At which strain along [100] under uniaxial stress does the mean nearest-neighbour distance of Ba2YCu3O7 (Pmmm) come to 2.0864 Å, to within 0.0003 Å? This is answered here by r2SCAN calculations using VASP. Runs are limited to the following settings: 0, +1, +2 and +3 %.

The initial run is carried out at 0 % and gives 2.0777 Å.

A value that is too low has been obtained up to this point. Given that stretching a crystal usually moves its atoms apart, the next run is made at +2 %. The result is 2.0855 Å.

The direction is correct, but a larger step is needed. At +3 %, a value of 2.0871 Å is found.

The search ends without a suitable setting. The neighbouring settings +2 % and +3 % give results on either side of the target, 2.0864 Å, and both lie outside the tolerance. The nearest result, 2.0871 Å, belongs to +3 %. Linear interpolation places the target at about +2.6 %.